This section describes a search among 12 crystals that contain antimony for a maximum atomic spin moment of 2.135 μB (tolerance 0.090 μB). Candidates were calculated sequentially with LDA in SIESTA. The atomic positions and cell parameters used were those obtained from a previous PBEsol relaxation. The table below gives the density of states near the Fermi level of each candidate, taken from earlier calculations.

| candidate | DOS within 0.2 eV of the Fermi level (states/eV per atom) |
|---|---|
| Mn3Co2PtSb3 (P3m1) | 0.4 |
| Mn3Cu2PtSb3 (P3m1) | 0.4 |
| CrSb2 (Pnnm) | 0.6 |
| Co2Sb (P4/nmm) | 1.5 |
| BaCrSb2 (I4/mmm) | 0.7 |
| Mn3Ni2PtSb3 (P3m1) | 0.2 |
| Cr3NiSb4 (P-3m1) | 0.8 |
| Mn3Au2PtSb3 (P3m1) | 0.3 |
| NaMnSb (P4/nmm) | 0.7 |
| Mn3PtRu2Sb3 (P3m1) | 0.7 |
| FeNi6Sb (P4/mmm) | 0.7 |
| FeSb2 (I4/mcm) | 1.0 |

For crystals that contain antimony, earlier calculations indicate that the maximum atomic spin moment is mostly smaller where the density of states near the Fermi level is higher. This relation informed the order in which candidates were examined.

The calculation for NaMnSb, the first candidate, gives 3.544 μB.

This is too high, so a crystal with a higher density of states near the Fermi level was chosen next: FeSb2, with a density of states near the Fermi level of 1.0 states/eV per atom. It gives 1.822 μB.

Joining the last two points by a straight line suggests a density of states near the Fermi level of roughly 0.9 states/eV per atom. We therefore calculated Cr3NiSb4 (0.8 states/eV per atom), the closest of those left, obtaining 2.650 μB.

After three runs, the search was stopped without a match. On the basis of the results obtained and the rule used to guide the search, the crystal sought should have a density of states near the Fermi level between 0.8 states/eV per atom and 1.0 states/eV per atom, but none of the untried candidates falls within this range. The closest value found was that of FeSb2, at 1.822 μB.